To find the pressure at which the volume per atom of ZnSe (zinc blende) comes to 22.9 Å³ within 0.1 Å³, we ran PET-OMat-S calculations in UPET. Only the settings 0, 1, 2 and 4 GPa were available for the runs.

We started at 4 GPa, which gave 22.2 Å³.

Because pressure lowers the volume per atom and the last result was too low, the next setting followed directly: 2 GPa. Its run gave 22.9 Å³. This was within the tolerance, so the search ended after two runs.